### Adjusting share of Se replaced by S to reach a chosen band gap in GeSe2 (Ibam)

Using VASP with B3LYP, the search determines the share of Se replaced by S at which the band gap of GeSe2 (Ibam) equals 2.03 eV, within a tolerance of 0.07 eV. These calculations start from structures relaxed in a preceding step with PBE+D3(BJ). The available settings are 0, 25, 50, 75 and 100 %, and runs at any other setting are not possible.

The first run, at 25 %, gives 2.16 eV. The value lies above the target. Since one run alone does not reveal the direction, a second run is made at 50 %, which gives 2.48 eV. The value moved away from the target, so the next run is made on the other side, at 0 %, giving 1.82 eV. The search ends without a setting that satisfies the tolerance. Its best result comes from 25 %, at 2.16 eV. Since the target of 2.03 eV falls between the values for the adjacent settings 0 % and 25 %, a linear estimate between them puts the matching setting near 15 %.

The table below lists every run described above, in the order in which it was made.

| share replaced (%) | band gap (eV) |
|---|---|
| 25 | 2.16 |
| 50 | 2.48 |
| 0 | 1.82 |